## Search over strain along [100] under uniaxial stress for a specified mean nearest-neighbour distance of B2SbAs (Cm)

We require the strain along [100] under uniaxial stress that brings the mean nearest-neighbour distance of B2SbAs (Cm) to 2.145 Å (tolerance 0.001 Å). Runs were made with SIESTA 5.4.2 at the WC level. Runs are limited to 0, +1, +2 and +3 %, and no intermediate settings are available.

The first run, at 0 %, gives 2.135 Å. It is known that stretching a crystal usually moves its atoms apart. As the present value is too low, the next run uses +2 %, which returns 2.142 Å. The last two runs, joined by a straight line, point to about +2.9 %. The run at +3 %, the nearest available, gives 2.145 Å. The value falls within tolerance, which concludes the search after three runs.